Which of 10 crystals of space group P-4m2 that contain carbon has a minimum direct gap of 0.264 eV, within 0.060 eV? I calculate the minimum direct gap with r2SCAN in VASP, one candidate at a time. The table gives the volume per atom of each candidate, taken from earlier calculations.

```
candidate  volume per atom (Å³)
SnC3                       10.3
HfSnC2                     16.1
TiSiC2                     11.8
Al2CO                      11.1
GeSnC14                     7.7
GePbC2                     14.9
SiC3                        8.0
Al2CS                      15.2
MgScGaC2                   14.6
Si14GeC                    18.7
```

Earlier results for crystals of space group P-4m2 that contain carbon show that those with a larger volume per atom mostly have a smaller minimum direct gap. I used this to choose among the candidates.

Al2CO comes first, and its minimum direct gap is 1.769 eV. The result is too high. I move to a larger volume per atom and try Si14GeC (18.7 Å³), which gives 0.301 eV. This is the crystal I was looking for.